**Search over biaxial strain in the (010) plane for a target minimum direct gap in HfGe2N4 (Pm)**

At which biaxial strain in the (010) plane does the minimum direct gap of HfGe2N4 (Pm) reach 1.43 eV, within 0.03 eV? Calculations with PBEsol in GPAW answer this. At settings other than 0, +1.5, +3 and +4.5 %, no runs can be done.

With 0 % as the starting point, the value is 1.57 eV. With the first run at a limit of the range and its value too high, the remaining choices all lie on one side. The run at +3 % yields 1.22 eV. Following a straight line through the last two runs leads to about +1.2 %. At +1.5 %, nearest to that, the result is 1.43 eV. The target of 1.43 eV is met within the tolerance, and the search is complete after three runs.